**Finding the biaxial strain in the (001) plane that gives HgH4C3NCl2 (P-1) a chosen minimum direct gap**

The goal is to find the biaxial strain in the (001) plane that gives HgH4C3NCl2 (P-1) a minimum direct gap of 4.362 eV, within 0.002 eV. Calculations with HSE06+D3 in VASP are used for this. We were limited to runs at 0, +1, +2 and +3 %.

At +1 %, the first run gives 4.319 eV. This value is too low. One run does not show which way to go. So a second run is made at +2 %. It gives 4.361 eV. This is within the tolerance. The search is complete.